# The ionisation energy of films with (11-20) faces: a screening for a target value

Which of 13 films with (11-20) faces has an ionisation energy of 5.7 eV, within 0.1 eV? Calculations with PBE+D3(BJ) in CP2K are run for one candidate at a time. Before these calculations, all structures had been relaxed with PBE.

The table below lists the band gap for each candidate. These values come from earlier calculations.

| candidate | crystal structure | film | band gap (eV) |
|---|---|---|---|
| Al4GaAs5(11-20) | R3m | 6.1 Å | 0.3 |
| Si3C(11-20) | P3m1 | 3.4 Å | 0.2 |
| LiAlS2(11-20) | R3m | 9.5 Å | 2.1 |
| AlInAsP(11-20) | R3m | 6.2 Å | 0.5 |
| In2TeC(11-20) | R3m | 8.0 Å | 0.6 |
| ZnHgSe2(11-20) | P3m1 | 6.3 Å | 1.5 |
| GaInSb2(11-20) | R3m | 4.5 Å | 1.0 |
| ZnCd2S3(11-20) | P3m1 | 8.1 Å | 1.9 |
| In2BSb2P(11-20) | P3m1 | 8.4 Å | 0.3 |
| GaIn2SbAs2(11-20) | P3m1 | 6.6 Å | 0.4 |
| AlSb(11-20) | wurtzite | 6.6 Å | 0.6 |
| SiPbC2(11-20) | P3m1 | 6.8 Å | 0.4 |
| InAs(11-20) | wurtzite | 8.7 Å | 1.0 |

Among films with (11-20) faces, the band gap and the ionisation energy mostly rise together, according to earlier results. The search uses this relation. First, GaIn2SbAs2(11-20) is examined. Its ionisation energy is 4.8 eV. The target lies above this value. The next crystal should have a larger band gap, and ZnHgSe2(11-20), at 1.5 eV, is chosen. Its result is 5.7 eV. This crystal meets the target of 5.7 eV within the tolerance. Two runs were needed in total.